I want the volume per atom of ZrO2 (fluorite) to come to 10.511 Å³, within 0.020 Å³, and I search for the pressure that achieves this with LDA calculations in SIESTA. For this exercise, runs are possible at 0, 3, 6, 9 and 12 GPa only.

I start at 0 GPa and get 10.636 Å³.

The value so far is too high. Since pressure lowers the volume per atom, I know which side to search on, and I try 6 GPa next. It gives 10.393 Å³.

According to a linear estimate from the last two runs, about 3.1 GPa should hit the target. The nearest available choice is 3 GPa. It yields 10.518 Å³.

That is close enough to 10.511 Å³, and the search ends.